The minimum direct gap of CeO2 (fluorite) should come to 1.935 eV, within 0.008 eV. Runs with WC in FLEUR search for the biaxial strain in the (001) plane that gives it. The structures were relaxed beforehand with r2SCAN, a different method. The only available settings are -1.5, -0.75, 0, +0.75 and +1.5 %.

First run at +0.75 %: 1.986 eV.

Too high. One run gives no direction, so the second is at -0.75 %, giving 2.061 eV.

A straight line through the last two runs reaches the target at about +1.77 %. The nearest available setting, +1.5 %, gives 1.933 eV.

The result is within tolerance, which ends the search after three runs.

Below are all runs from this page, in the order they were made.

```
strain (%)  minimum direct gap (eV)
0.75                          1.986
-0.75                         2.061
1.5                           1.933
```